Adjusting the share of S replaced by Se to set the Poisson's ratio of SnS2 (Fd-3m)

We sought the share of S replaced by Se at which the Poisson's ratio of SnS2 (Fd-3m) reaches 0.287, within 0.001, using SevenNet-l3i5 calculations in SevenNet. Runs can be carried out only at 0, 25, 62.5, 75 and 100 %, with no intermediate settings.

The first run, at 25 %, gives 0.270. This falls below the target, so a second run at 0 % was needed to see which way to proceed, and it gives 0.264.

From a straight line through the last two points, the target should lie at roughly 96 %. The run at 100 %, the nearest setting available, yields 0.296. A straight line through the last two runs reaches the target at about 72 %. The nearest available setting is 75 %, which gives 0.287. The value is within the tolerance, which ends the search.